Finding the strain along [1-100] under uniaxial stress that gives Co2AgAu (P-6m2) a chosen volume per atom

The goal is to find the strain along [1-100] under uniaxial stress that gives Co2AgAu (P-6m2) a volume per atom of 14.260 Å³, within 0.004 Å³. Calculations with EAM in LAMMPS are used for this. The set of possible settings is 0, +0.75, +1.5 and +2.25 %, and no others can be run.

I started at 0 %. This gives 14.207 Å³. So far the result is too low. Since stretching a crystal usually gives it more volume, the next setting should be +0.75 %. The run with +0.75 % gives 14.233 Å³. A linear estimate from the last two runs puts the target near +1.53 %. The closest setting I can use is +1.5 %. The result there is 14.260 Å³. This is within the tolerance. The search is complete.

All runs are collected in the following table. They appear in the order in which they were done.

```
strain (%)  volume per atom (Å³)
0                         14.207
0.75                      14.233
1.5                       14.260
```